In this example, the question is which of 9 crystals that contain selenium has a minimum direct gap of 2.258 eV, within 0.090 eV. We calculate the minimum direct gap for one candidate at a time, using DD-RSH-CAM in VASP. As a preparation step, all crystal structures were relaxed with PBEsol.

The mean atomic mass of each candidate is already known, as listed in the table below.

| candidate | structure | mean atomic mass (u) |
|---|---|---|
| NbAg3Te3Se | R3m | 109.8 |
| Li3NbTe3Se | R3m | 71.9 |
| Y2Se3 | P-3m1 | 82.9 |
| Li6SeS2 | I4/mmm | 20.5 |
| Na6SeS2 | I4/mmm | 31.2 |
| NbAu3Te3Se | R3m | 143.2 |
| Sc2Se3 | P-3m1 | 65.4 |
| NbCu3Te3Se | R3m | 93.2 |
| K6SeS2 | I4/mmm | 42.0 |

Here a trend helps: among crystals that contain selenium, a higher mean atomic mass mostly goes with a smaller minimum direct gap, according to earlier results. This guides which candidate to try next.

As a first try, Li6SeS2 gives 5.292 eV. The value lies above the target. A crystal with a higher mean atomic mass is therefore next: NbAg3Te3Se, whose mean atomic mass is 109.8 u. It gives 2.325 eV. This is the crystal we were looking for, so the search is finished.